## Mean nearest-neighbour distance of Ti2O3 (R-3m) as a function of pressure

Which pressure gives Ti2O3 (R-3m) a mean nearest-neighbour distance of 1.810 Å, within 0.001 Å? Runs with PBE in Quantum ESPRESSO settle it. Runs are possible only at the following settings: 0, 1.5, 3 and 6 GPa.

The search starts at 0 GPa, with a result of 1.819 Å. The current value is too high. It is known that pressure usually brings the atoms closer together. This points to 3 GPa, and the run there gives 1.813 Å. The step helped but not enough. Going further, to 6 GPa, gives 1.810 Å. This meets the target of 1.810 Å: 6 GPa gives 1.810 Å.